Objective: the biaxial strain in the (0001) plane at which PtRu5 (P-6m2) has a mean nearest-neighbour distance of 2.638 Å, to within 0.001 Å. Method: PBE as implemented in VASP. Calculations are available only at the following settings: -0.75, 0, +0.75 and +1.5 %.

At 0 %, the initial calculation yields 2.642 Å. The result so far is too high. Given that stretching a crystal usually moves its atoms apart, -0.75 % is chosen next and yields 2.638 Å. This agrees with the target within the tolerance. The search ends after two runs.